Which of the 9 crystals of space group P4/mmm has a transverse speed of sound of 3.232 km/s, give or take 0.100 km/s? I checked one candidate at a time with PET-OMAD-S calculations in UPET 0.3.1.

The table gives the mean atomic mass, known beforehand, for each candidate.

```
candidate  mean atomic mass (u)
ZrAl                         59
La2PTe                      109
CsAg4Se3                    100
Al2NiCu                      44
Zn4InAs3                     75
CaPb                        124
YSc2AlN4                     33
ZrNbCN                       53
CdSnTeSe                    109
```

Among crystals of space group P4/mmm, a higher mean atomic mass has mostly gone with a lower transverse speed of sound in earlier results. That steered which candidate I picked next.

The first candidate was ZrNbCN, and its transverse speed of sound came out as 4.442 km/s.

Since the result was too high, I moved to a crystal with a higher mean atomic mass, Zn4InAs3 (75 u), and got 1.510 km/s.

A linear estimate from the last two results gives a mean atomic mass of about 62 u. The nearest candidate still left was ZrAl (59 u), which gave 3.184 km/s.

This one fits, and the search ended after three runs.